### Matching a target net spin moment per atom among crystals of four elements

To find which of 11 crystals of four elements came to a net spin moment per atom of 1.9 μB, within 0.1 μB, candidates were calculated singly in VASP 6.6.1 with TPSS. All crystals were taken in structures that had already been relaxed with PBE. Below, each candidate is listed with its density of states near the Fermi level, taken from earlier calculations.

| candidate | structure | DOS within 0.2 eV of the Fermi level (states/eV per atom) |
|---|---|---|
| Fe5NiGeSn | Amm2 | 0.615 |
| Mn2CdFe4Ge | R-3m | 1.246 |
| AlCdCoRu | P4mm | 0.965 |
| Y2AlFeO6 | Fm-3m | 0.392 |
| La2AlRuO6 | P4/mmm | 0.222 |
| Mn2CdFe4Pb | R-3m | 1.138 |
| Mn2CdFe4Sn | R-3m | 1.189 |
| NiSnPF | P4/mmm | 1.023 |
| Mn2GaAg4Si | R-3m | 0.323 |
| BaRu2PbO6 | Imm2 | 0.302 |
| Fe2Ni2PdPt3 | Pmm2 | 0.811 |

In earlier results for crystals of four elements, those with a higher density of states near the Fermi level tended to have a larger net spin moment per atom. Candidates were chosen with this in mind.

1. The first candidate was BaRu2PbO6, whose net spin moment per atom came out as 0.4 μB.
2. The result was too low, so a crystal with a higher density of states near the Fermi level was taken next: Mn2CdFe4Pb, whose density of states near the Fermi level is 1.138 states/eV per atom. It gave 1.9 μB.

The search ended here, since this was the crystal that had been sought.